Out of 14 crystals that contain zinc, I looked for one with a band gap of 4.468 eV, within 0.100 eV. Each candidate was calculated in turn using DD-r2SCANH in VASP 6.6.1. All structures had first been relaxed with r2SCAN, and these relaxed structures were then used for the calculations. The mean atomic mass of each candidate is already known and is listed in the table below.

| candidate | mean atomic mass (u) |
|---|---|
| Zn2CdC3N6 (C2/m) | 30.3 |
| CdZnS2 (P-4m2) | 60.5 |
| ZnCd2C3N6 (C2/m) | 34.2 |
| ZnBeS2 (I-42d) | 34.6 |
| ZnBeTe2 (P-4m2) | 82.4 |
| Zn2BeSeS2 (I-4m2) | 47.1 |
| Zn2CdSeS2 (I-4m2) | 64.4 |
| ZnTe (zinc blende) | 96.5 |
| LiZnSb (half-Heusler) | 64.7 |
| LiZnP (half-Heusler) | 34.4 |
| ZnSnO3 (R3c) | 46.4 |
| MgZn2SeS2 (I-4m2) | 49.7 |
| ZnSe (wurtzite) | 72.2 |
| Zn3CdS4 (P-43m) | 54.6 |

For crystals that contain zinc, earlier results suggest that a higher mean atomic mass usually goes with a smaller band gap. This trend helped to decide which candidate to try next.

The first candidate is Zn3CdS4, and its band gap comes out as 3.475 eV. The result falls short of the target, so LiZnP was chosen for its lower mean atomic mass (34.4 u). It gives 2.037 eV. The rule of thumb does not work for LiZnP, whose result moved away from the target. The mean atomic mass is evidently not the whole story, and the search goes on. Since the result is too low, I moved to Zn2CdC3N6, whose mean atomic mass is lower at 30.3 u, and this gives 4.370 eV. Zn2CdC3N6 comes out at 4.370 eV, which meets the target of 4.468 eV, so three runs were enough.